The task is to find the pressure at which Co2NiRuSi8 (Cm) has a lattice parameter c of 6.67 Å, to within 0.01 Å. The calculations use PBEsol in GPAW. We can only run the calculation at the following settings: 0, 4, 8 and 12 GPa.

The first run, at 12 GPa, gives 6.54 Å. So far the result is too low. We know that pressure usually shortens the lattice parameters, and this tells us which side to move to. The next setting is 4 GPa, and it gives 6.62 Å. A linear estimate from the last two runs puts the target near -1.0 GPa. We run at 0 GPa, the closest available setting, and get 6.67 Å. That is within the tolerance, and the search ends here.